A crystal with a chosen minimum direct gap among films that contain nitrogen

The question was which of 13 films that contain nitrogen comes to a minimum direct gap of 3.274 eV, within 0.090 eV. I calculated the minimum direct gap one candidate at a time with PBEsol in VASP 6.6.1. The following table gives the mean nearest-neighbour distance of all the candidates, as found in earlier calculations.

| candidate | crystal structure | film | mean nearest-neighbour distance (Å) |
|---|---|---|---|
| Si4SbN3O2(110) | – | 9 Å, Sb at the surface | 1.7518 |
| LiMgN(101) | P4_2/mmc | 11.5 Å | 2.0879 |
| Sc4AlInN6(010) | C2/m | 9.4 Å | 2.0673 |
| ScAlN2(010) | Pmmn | 10.9 Å | 2.0787 |
| Ta3N5(001) | Cmcm | 10.2 Å | 1.9503 |
| Si2CN4(100) | Aea2 | 11.0 Å | 1.4830 |
| YScIn2N4(010) | – | 9 Å, Y at the surface | 2.2545 |
| Al2In2AsN3(010) | Cm | 3.5 Å | 1.9385 |
| Ta2VN5(001) | – | 10 Å, V at the surface | 1.9061 |
| Si2N2O(010) | Cmc2_1 | 11.0 Å | 1.6548 |
| YScAlN3(11-20) | P3m1 | 6.4 Å | 2.0044 |
| YAl2N3(110) | Cmc2_1 | 15.0 Å | 1.9285 |
| Sc3Al2N5(110) | I4/mmm | 6.5 Å | 2.0612 |

For films that contain nitrogen, earlier results show the mean nearest-neighbour distance and minimum direct gap mostly move in opposite directions: where the mean nearest-neighbour distance is larger, the minimum direct gap is mostly smaller. That guided the choice.

1. To begin with I took ScAlN2(010), which gave 0.984 eV.
2. That is too low, so next I took a crystal with a smaller mean nearest-neighbour distance: Si2CN4(100), whose mean nearest-neighbour distance is 1.4830 Å. It gave 3.738 eV.
3. A linear estimate from the last two results gives a mean nearest-neighbour distance of roughly 1.5834 Å, so I took Si2N2O(010), the nearest of those left at 1.6548 Å, and got 3.246 eV.

This is therefore the crystal the search was meant to find, reached after three runs.